Among 15 crystals that contain gallium, a crystal with a mean nearest-neighbour distance of 2.46 Å, within 0.03 Å, is sought. Each candidate is calculated in turn with PBEsol using VASP.

Known values of mean atomic mass for all candidates are given below.

```
candidate    structure  mean atomic mass (u)
LuGa2InO6           R3                 52.52
Al2Ga9InN12       P31m                 40.18
Ga4PN3            P3m1                 43.99
AlGaIn2S6           R3                 51.87
Ga8AgAu           C222                 86.26
GaIn5Sb3As3         Cm                102.82
GaIn3P4          P-43m                 67.26
GaCoCu2        Heusler                 63.94
GaCd              Pnma                 91.07
GaIn3P4           Cmmm                 67.26
Al9Ga2InN12       P31m                 27.72
GaIn7Sb2As6         Pm                 97.91
Al2GaIn3Sb6         Cm                 99.89
GaCuSe2       P6_3/mmc                 72.80
VGaO3              R32                 33.73
```

The choice of candidates follows a trend seen in earlier results for crystals that contain gallium, where a higher mean atomic mass mostly goes with a larger mean nearest-neighbour distance. The calculation for Ga8AgAu, chosen first, gives a mean nearest-neighbour distance of 2.61 Å. The value lies above the target, so GaIn3P4 (P-43m), whose mean atomic mass is lower at 67.26 u, is calculated next. It gives 2.44 Å. This matches the target within the tolerance, so this crystal is the one sought.